Search for the pressure that brings the mean nearest-neighbour distance of Cs2InAgBr6 (Fm-3m) to 2.827 Å, within 0.006 Å. The values are calculated with PET-MAD-S 1.6 in UPET 0.3.1. Runs can be made only at 0, 1.5, 3, 4.5 and 6 GPa. Settings in between cannot be run.

First run: 0 GPa, giving 2.956 Å.

Because pressure usually brings the atoms closer together and the current value is too high, the next setting to try is 3 GPa. This yields 2.883 Å.

From the last two runs, a straight line puts the target at about 5.3 GPa. At 6 GPa the value is 2.831 Å.

This lies within the tolerance. The search ends.